Finding the biaxial strain in the (001) plane that gives GeSn2Pb5 (Pmm2) a chosen density

MACE-MPA-0 calculations in MACE are used to find the biaxial strain in the (001) plane at which the density of GeSn2Pb5 (Pmm2) equals 7.292 g/cm³ to within 0.006 g/cm³. Runs are available at 0, +1, +2 and +3 % and at no other settings.

The search opens with a run at 0 %, which gives 7.341 g/cm³. The value obtained so far is too high. Since stretching a crystal usually lowers its density, the next run uses +2 %, which gives 7.253 g/cm³. A straight line through the last two runs reaches the target at about +1.1 %. The nearest available setting is +1 %, which gives 7.295 g/cm³. With this result inside the tolerance, we stop after three runs.

For reference, the runs are listed below in the order in which they were made.

| strain (%) | density (g/cm³) |
|---|---|
| 0 | 7.341 |
| 2 | 7.253 |
| 1 | 7.295 |